## A crystal with a chosen electron affinity from among films with (001) faces

We search 11 films with (001) faces for one with an electron affinity of 4.420 eV (to within 0.100 eV), calculating candidates one by one with LDA in SIESTA. The table below lists the band gap for every candidate, taken from earlier calculations.

| candidate | crystal structure | film | band gap (eV) |
|---|---|---|---|
| Hf3Ta2O10(001) | – | 8 Å, Ta at the surface | 0.32 |
| Li3Ag2F5(001) | – | 10 Å, Ag at the surface | 0.16 |
| HfO2(001) | – | 8 Å, Hf at the surface | 3.16 |
| MgZnO2(001) | – | 12 Å, Zn at the surface | 1.32 |
| Ba2Ca3Cl10(001) | – | 10 Å, Ba at the surface | 4.63 |
| Mg2Zn3F10(001) | – | 8 Å, Mg at the surface | 4.44 |
| Ge(001) | diamond | 4.3 Å, H-capped | 2.20 |
| NbInO4(001) | P2/c | 10.3 Å | 2.49 |
| SnO2(001) | Pbcn | 5.3 Å | 0.98 |
| Zn3Hg2F10(001) | – | 8 Å, Hg at the surface | 2.47 |
| HfSO(001) | P2_13 | 8.4 Å | 2.00 |

In earlier results for films with (001) faces, candidates with a larger band gap were mostly those with a smaller electron affinity. This informs which one we try next.

The first result, for SnO2(001), is 6.619 eV. The result is above the target. Next is HfO2(001), with a larger band gap of 3.16 eV, giving 2.178 eV. The last two results point, on a straight line, to a band gap of about 2.06 eV. The nearest remaining crystal is HfSO(001), with 2.00 eV, giving 3.177 eV. The value is too low, and MgZnO2(001), having a smaller band gap of 1.32 eV, is therefore examined. It gives 4.416 eV. With this result the crystal meets the target of 4.420 eV, and we stop after four runs.